This search asks which biaxial strain in the (0001) plane gives Co (hcp) a volume per atom of 10.70 Å³, within 0.03 Å³. The calculations are done with PBEsol in VASP. Runs can be done at 0, +1.2, +2.4 and +3.6 %, but not at any setting in between or beyond.

We start at +1.2 % and get 10.51 Å³. The current result is too low. Given that stretching a crystal usually gives it more volume, the setting +2.4 % is the sensible next step, and it yields 10.69 Å³. That falls close enough to 10.70 Å³, and the search is done.